Going through crystals that contain tungsten for one with the wanted formation energy

We want a crystal with a formation energy of −0.47 eV/atom, within 0.07 eV/atom, from a list of 13 crystals that contain tungsten. Method: PBEsol, program: GPAW 26.7.0, one candidate per run.

Earlier calculations give the mean nearest-neighbour distance for all candidates, collected in this table.

\begin{tabular}{lr}
\hline
candidate & mean nearest-neighbour distance (Å) \\
\hline
VWSi2 (Pmmm) & 2.5094 \\
WMoC2 (P-6m2) & 2.1841 \\
CoW4P (P4/mcc) & 2.4781 \\
TaW2 (I4/mmm) & 2.7436 \\
W3Mo (Fm-3m) & 2.7262 \\
TaWC2 (R-3m) & 2.1900 \\
TaW3 (R-3m) & 2.7697 \\
VWSi4 (Cmmm) & 2.5703 \\
K3NaW2O6 (P-3) & 2.0816 \\
NbW3CN3 (P3m1) & 2.1748 \\
WS2 (P2\_1/c) & 2.3508 \\
Al4Ni2W3 (C222) & 2.5322 \\
ZrWO5 (Pmn2\_1) & 1.8882 \\
\hline
\end{tabular}

Earlier work on crystals that contain tungsten suggests a rule of thumb: where the mean nearest-neighbour distance is larger, the formation energy is mostly higher too. We follow it here.

WMoC2 goes first and gives −0.24 eV/atom. The last result is above the target, so the search moves to a smaller mean nearest-neighbour distance. NbW3CN3, with 2.1748 Å, gives −0.50 eV/atom. That settles it: this is the crystal we were looking for.